This section finds the pressure at which HgSiN2 (P3m1) has a change in volume per atom of −2.96 %, within 0.20 %. The runs use r2SCAN in the unnamed code. The available runs are limited to 2.5, 5, 7.5 and 10 GPa.

A first run is made at 7.5 GPa. The result is −4.28 %. The value is too low. The direction is not yet known. A second run at 10 GPa gives −5.49 %. By a linear estimate from the last two runs, the target lies at about 4.8 GPa. The next run is at 5 GPa, the closest setting. It gives −2.96 %. That is within the tolerance, so no further run is needed.

For reference, the runs are listed below in the order in which they were made.

```
pressure (GPa),change in volume (%)
7.5,-4.28
10,-5.49
5,-2.96
```